Which of the crystals of space group Pmmm has the required Debye temperature?

Which of 16 crystals of space group Pmmm has a Debye temperature of 595.66 K, to within 10.00 K? The Debye temperature is calculated with SevenNet-l3i5 in SevenNet, one candidate at a time. We begin with the mean nearest-neighbour distance of each candidate, known from previous calculations and set out below.

| candidate | mean nearest-neighbour distance (Å) |
|---|---|
| HfSiGe2O8 | 1.89 |
| ScZrVMn | 2.81 |
| SiGe2SnO8 | 1.89 |
| Mg2Cd2TeS3 | 2.71 |
| Zr3NbO8 | 2.21 |
| CoNiIrW | 2.57 |
| Al8Co3Ir5 | 2.52 |
| Ti2AlCu | 2.70 |
| Fe3Ni8Au | 2.48 |
| Hf2SiGeO8 | 1.91 |
| FeCoNiPt | 2.55 |
| MnFe2Pd5Pt4 | 2.74 |
| CoNiPt2 | 2.65 |
| TiTaAl2 | 2.82 |
| TaCoNiIr | 2.62 |
| FeCoNi2 | 2.45 |

For crystals of space group Pmmm, earlier results indicate that the Debye temperature is mostly lower where the mean nearest-neighbour distance is larger. We let this steer the search.

For the first candidate, Al8Co3Ir5, we obtain a Debye temperature of 383.34 K. Too low, so a smaller mean nearest-neighbour distance is wanted. We take Hf2SiGeO8 (1.91 Å), which yields 592.57 K. This crystal is therefore the one we wanted, found after two runs.